Which of 14 crystals that contain cadmium has a formation energy of -1.8080 eV/atom, to within 0.0600 eV/atom? The formation energy is obtained candidate by candidate from MACE-MPA-0 calculations in MACE.

From earlier calculations, the candidates have the following values of mean nearest-neighbour distance.

```
candidate             mean nearest-neighbour distance (Å)
CaCdAsI (Pmm2)                                     2.7701
AlCd2Pd (Pm)                                       2.6864
Al4Cd2S7O (R3m)                                    2.3166
MgCdSeS (Pmm2)                                     2.5431
ZnCdGeO4 (Pmc2_1)                                  2.0015
Cd2SeS (P-6m2)                                     2.8024
Cd2Hg3Te3Se2 (Cm)                                  2.7620
Ga2CdO4 (I-4)                                      1.9186
Na2CdGeO4 (Pmm2)                                   2.1267
Mg3Zn4CdO8 (P3m1)                                  2.0028
ThCdIr (P-62m)                                     2.9035
Mg6Cd2Hg2TeSeS8 (Pm)                               2.5220
Zn2CdSe3 (Imm2)                                    2.5204
Cd4Te2SeS (R3m)                                    2.7143
```

Among crystals that contain cadmium, a larger mean nearest-neighbour distance has in earlier results mostly gone together with a higher formation energy, and the selection follows this relation.

For the first candidate, Zn2CdSe3, the calculation gives -0.6884 eV/atom.

A result above the target calls for a crystal with a smaller mean nearest-neighbour distance. The next candidate, Ga2CdO4 (1.9186 Å), gives -1.7691 eV/atom.

This crystal is therefore the one sought, and the search ends.